It is to be determined at which strain along [0001] under uniaxial stress the density of Ti2Ta2NbC5 (R3m) reaches 9.425 g/cm³, within 0.006 g/cm³. This is answered by calculations with r2SCAN in VASP. Only the settings -2.25, -1.5, -0.75 and 0 % are available for runs.

A first calculation at −1.5 % yields 9.465 g/cm³. The next setting is −0.75 %, since the value so far is too high and stretching a crystal usually lowers its density. The run with −0.75 % returns 9.426 g/cm³. This result is accepted as within the tolerance, and the search is concluded.